We look for a crystal with an elastic constant C11 of 477.8 GPa, allowing 20.0 GPa, among 14 crystals that contain nitrogen. One candidate at a time is calculated with PET-OMAD-S in UPET. For each candidate, the formation energy is already known from previous calculations:

| candidate | structure | formation energy (eV/atom) |
|---|---|---|
| Li3TlH8N4 | I-4 | -0.4279 |
| AlW2N3 | P3m1 | -0.5901 |
| ScInN2 | I4_1/amd | -0.9127 |
| Al4Ga2As5N | P3m1 | -0.3022 |
| Ge3N4 | P6_3/m | -0.1994 |
| Y3GaN4 | P-43m | -1.2123 |
| Pb2NCl | R-3m | -0.1124 |
| In8As4PN3 | R3m | 0.0568 |
| LiCSN | R3m | -0.3363 |
| Ta3Al3N8 | R-3m | -1.1736 |
| Al4Ga2As3N3 | P3m1 | -0.4037 |
| HfNb3N4 | P-6m2 | -1.4688 |
| Al2PN | R-3m | -0.5573 |
| AlGa2As2N | I-4m2 | -0.2070 |

Within crystals that contain nitrogen, the elastic constant C11 has mostly been lower where the formation energy is higher, according to earlier results. This rule, limited to crystals that contain nitrogen, steers the choice of candidates. The first calculation, for Al2PN, gives an elastic constant C11 of 206.4 GPa. Because this is too low, we try HfNb3N4, which has a lower formation energy (-1.4688 eV/atom), and obtain 477.7 GPa. This crystal is the one that was looked for, so the search ends here.